Calculations with SevenNet 0.13.0 at the SevenNet-l3i5+D3(BJ) level were carried out candidate by candidate to find which of 11 crystals that contain germanium has a Debye temperature of 280.7 K within 10.0 K.

The following table lists the mean atomic mass, already known, for each of the candidates.

\begin{tabular}{lrr}
\hline
candidate & structure & mean atomic mass (u) \\
\hline
GeSn3Bi4O14 & R-3m & 67.67 \\
Al4GeO8 & C2/m & 23.73 \\
SiGeSn2O8 & I-4m2 & 38.84 \\
GeSnBi2O7 & Imma & 65.57 \\
Zr2NiPtGe2 & P-4m2 & 96.91 \\
Si2GeSnO8 & Cmm2 & 31.29 \\
HfSi4GeN8 & Pm & 33.97 \\
Ti2SiGeO8 & I-4m2 & 27.04 \\
SiGeSn2O8 & I-4 & 38.84 \\
Ge3SnBi4O14 & R-3m & 63.48 \\
Sc4GeO8 & C2/m & 29.27 \\
\hline
\end{tabular}

Among crystals that contain germanium, a higher mean atomic mass has mostly gone with a lower Debye temperature in earlier results, and the choice of candidates is guided by this. Calculated first, Si2GeSnO8 has a Debye temperature of 784.7 K. As the result is too high, Zr2NiPtGe2 was taken next because of its higher mean atomic mass, 96.91 u, and it gives 276.8 K. As this value agrees with 280.7 K within the tolerance, this is the crystal sought, and the search ends here.